# Adjusting the pressure to reach a required volume per atom of ZnHgTeS (R3m)

A volume per atom of 27.1 Å³, within 0.2 Å³, is targeted for ZnHgTeS (R3m) by varying the pressure. All runs were made in VASP 6.6.1 with PBE. Apart from 0, 2, 4, 6 and 8 GPa, no settings are accessible to the runs.

At 8 GPa, a value of 24.8 Å³ is obtained. The value so far is too low. Since pressure lowers the volume per atom, the next run uses 4 GPa, which gives 26.2 Å³. The linear estimate based on the last two points is about 1.4 GPa. Since 2 GPa is the nearest setting that can be used, it was run next and yields 27.1 Å³. The result is close enough to the target of 27.1 Å³, and three runs were needed in total.

All runs described above are listed below in the order in which they were carried out.

```
pressure (GPa)	volume per atom (Å³)
8	24.8
4	26.2
2	27.1
```